The question here is which biaxial strain in the (001) plane gives Li2PdH4 (I4/mmm) a static permittivity of 9.3, within 0.1, and we settled it with PBE calculations in VASP. The available runs are restricted to -3, -1.5, 0, +1.5 and +3 %, and intermediate settings were not computed.

We started at 0 %, which gives 10.0. This is too high, and since one run does not show which way to go, we made a second run at -1.5 %, which gives 9.6. A straight line through the last two runs reaches the target at about -2.6 %. The nearest available setting is -3 %, which gives 9.3. The result falls within the tolerance, so no further runs are needed. In total the search took three runs.